Objective: identify which of 8 crystals of three elements has a band gap of 2.195 eV, within 0.100 eV. The band gap is calculated with HSE06@PBE in GPAW, one candidate at a time. The geometries used here come from an earlier relaxation with PBEsol.

The table below gives the mean atomic mass of every candidate, which is known beforehand.

| candidate | mean atomic mass (u) |
|---|---|
| CsP4F13 (I-4) | 28.0 |
| RbAgCl2 (P4/mmm) | 66.1 |
| Cd3SiO5 (P4/nmm) | 49.5 |
| NaAlH4 (P4_2/nmc) | 9.0 |
| Ca2SbBr (P-6m2) | 70.5 |
| Cs2PdI6 (I4/mmm) | 126.0 |
| NaAgCl2 (R3m) | 50.4 |
| SrMg3O4 (Pm-3m) | 28.1 |

The choice of candidate follows a trend seen in earlier results for crystals of three elements. There, a higher mean atomic mass mostly comes with a smaller band gap. First run: SrMg3O4, giving 3.823 eV. The last value is too high. Moving to a higher mean atomic mass, the next candidate is RbAgCl2, with 66.1 u. It gives 2.940 eV. Since the value exceeds the target, Ca2SbBr is chosen next for its higher mean atomic mass of 70.5 u. Result: 1.959 eV. Search closed without a match. The results so far and the search rule place the wanted crystal at a mean atomic mass between 66.1 u and 70.5 u. None of the untried candidates falls in that interval. Closest result: Ca2SbBr, at 1.959 eV.